**Identification of a crystal with a prescribed density among crystals that contain molybdenum**

Which of 10 crystals that contain molybdenum has a density of 9.181 g/cm³, within 0.200 g/cm³, is examined here with PBE in VASP, the density being calculated for one candidate at a time. The following table gives the mean atomic mass of every candidate, which is known in advance.

| candidate | structure | mean atomic mass (u) |
|---|---|---|
| Cu5Mo | P-6m2 | 69 |
| Mo3Ge2 | P4/nmm | 87 |
| WMo4 | Pm-3m | 114 |
| Mo3Si | F-43m | 79 |
| Os3Mo | Cu3Au type | 167 |
| TbMo | rock salt | 127 |
| TiMoS4 | F-43m | 45 |
| PrAl3Mo2 | P222_1 | 69 |
| Cu5Mo | P4/mmm | 69 |
| BeMo3Ge | Pm-3m | 74 |

For crystals that contain molybdenum, it is known from earlier results that the density is mostly higher where the mean atomic mass is higher. This relation served as a guide in the search.

For TiMoS4, the first crystal calculated, the density comes out as 4.947 g/cm³. This result is too low, so a crystal with a higher mean atomic mass is taken next: Mo3Ge2, with a mean atomic mass of 87 u. It gives 7.929 g/cm³. A straight line through the last two results places the target at a mean atomic mass of about 105 u. Of the remaining candidates, WMo4 comes nearest (114 u) and gives 9.223 g/cm³. The target of 9.181 g/cm³ is reached by WMo4, which gives 9.223 g/cm³.